# Screening crystals that contain tin for a target band gap

This entry searches 8 crystals that contain tin for a band gap of 3.96 eV within 0.10 eV, calculating one candidate at a time by HSE03 in VASP 6.6.1. Before these calculations I relaxed the crystal structures with a different method, PBE. The mean atomic mass of each candidate is already known and is listed below.

<table>
<tr><th>candidate</th><th>mean atomic mass (u)</th></tr>
<tr><td>Rb2SnF6 (P-3m1)</td><td>44.85</td></tr>
<tr><td>SrSnN2 (P4/nmm)</td><td>58.59</td></tr>
<tr><td>SnPbO3 (Amm2)</td><td>74.78</td></tr>
<tr><td>BeSnAs2 (R3m)</td><td>69.39</td></tr>
<tr><td>SnF2 (P4_12_12)</td><td>52.24</td></tr>
<tr><td>Si3Sn2C5 (P3m1)</td><td>38.17</td></tr>
<tr><td>Hf2SiSnO8 (I-4m2)</td><td>52.65</td></tr>
<tr><td>Fe2SnPbO6 (R3)</td><td>53.36</td></tr>
</table>

The choice is guided by a trend seen earlier for crystals that contain tin. Where the mean atomic mass is higher, the band gap is mostly smaller. Beginning with BeSnAs2, I get 0.48 eV. The result stays under the target, so the next candidate should have a lower mean atomic mass. For SnF2, with 52.24 u, I get 4.03 eV. This crystal meets the target of 3.96 eV, so the search ends here.